# Finding the strain along [0001] under uniaxial stress that gives AlSb (wurtzite) a set maximum zone-centre phonon frequency without LO shift

Using CP2K with revPBE+D3(BJ), we change the strain along [0001] under uniaxial stress for AlSb (wurtzite) until its maximum zone-centre phonon frequency without LO shift lies within 0.50 cm⁻¹ of 341.76 cm⁻¹. The available settings are -2.25, -1.5, -0.75 and 0 %, and no others.

The first run, at 0 %, gives 335.21 cm⁻¹.

An extreme setting was tried first. Its result falls short of the target, which leaves settings on one side only. Next: -1.5 %, with 340.74 cm⁻¹.

The value moved toward the target without reaching it. Going further, to -2.25 %, gives 343.37 cm⁻¹.

The search ends without a match. -2.25 % and -1.5 % are adjacent settings whose results bracket 341.76 cm⁻¹, but neither is within the tolerance. Closest: -1.5 %, giving 340.74 cm⁻¹. A straight line between the two reaches the target near -1.79 %.